I looked for a crystal with a density of 7.38 g/cm³, within 0.20 g/cm³, among 14 crystals of space group R-3m, working through them one at a time with PBE in VASP 6.6.1. The mean atomic mass was known beforehand for all candidates, and I have listed it in the table below.

| candidate | mean atomic mass (u) |
|---|---|
| Bi3S2 | 138.2 |
| Hg2Se | 160.1 |
| B3C2 | 11.3 |
| Al4C3 | 20.6 |
| BaH4 | 28.3 |
| BiSbS4 | 76.5 |
| Al3O2 | 22.6 |
| ScAl3 | 31.5 |
| Zr2H3 | 37.1 |
| Ge2Se3 | 76.4 |
| KF | 29.0 |
| SbSe | 100.4 |
| SrWN2 | 74.9 |
| Al2BN | 19.7 |

In earlier results for crystals of space group R-3m, the ones with a higher mean atomic mass mostly have a higher density too, so I picked candidates with that in mind.

1. My first choice was KF, and its density turned out to be 2.42 g/cm³.
2. This was too low, which called for a higher mean atomic mass. I chose Bi3S2 at 138.2 u, and the result was 7.46 g/cm³.

That makes this crystal the one being looked for, and the search stops here.